Target: a band gap of 6.7 eV, within 0.2 eV. Candidates: 14 crystals that contain barium. Method: PBE0@PBE in GPAW 26.7.0, one crystal per run. The structures used here were first relaxed with PBE. The tabulated values were then calculated on those fixed structures.

The candidates and their known mean atomic mass are listed below.

| candidate | mean atomic mass (u) |
|---|---|
| Ba2SbPO6 (Fm-3m) | 52.34 |
| Ba2SrZrSn2O9 (P3m1) | 55.66 |
| BaCaYNbO6 (F-43m) | 45.52 |
| Ba2SrSn3O9 (P-3m1) | 57.49 |
| BaLiGaF6 (P312) | 36.44 |
| BaCaHf2O6 (P4/mmm) | 63.04 |
| BaCaYAsO6 (F-43m) | 43.72 |
| BaHgPbSe3 (P-6) | 130.34 |
| Ba2HfS4 (I4/mmm) | 83.06 |
| BaLaInO4 (I4mm) | 65.01 |
| BaCaZr2O6 (Fm-3m) | 45.59 |
| BaCaZr2O6 (P4/mmm) | 45.59 |
| BaSrZrSnO6 (Pmm2) | 53.09 |
| BaHf2SnO6 (Amm2) | 70.90 |

For crystals that contain barium, previous results indicate that the band gap mostly falls as the mean atomic mass rises: a higher mean atomic mass tends to mean a smaller band gap. The choice of candidate follows this trend.

1. Starting with BaLaInO4, we obtain 5.2 eV.
2. That is below the target, so the next candidate should have a lower mean atomic mass: BaCaZr2O6 (Fm-3m), whose mean atomic mass is 45.59 u. It gives 5.8 eV.
3. Since the value is too low, the next choice is BaLiGaF6, whose mean atomic mass of 36.44 u is lower. It yields 9.1 eV.
4. A straight line through the last two results suggests a mean atomic mass near 43.09 u. BaCaYAsO6, at 43.72 u, is the nearest remaining candidate and yields 5.9 eV.

Based on the results so far and the rule used to guide the search, the crystal we want should have a mean atomic mass between 36.44 u and 43.72 u. None of the remaining untried candidates falls in that range. The closest result was that of BaCaYAsO6, at 5.9 eV.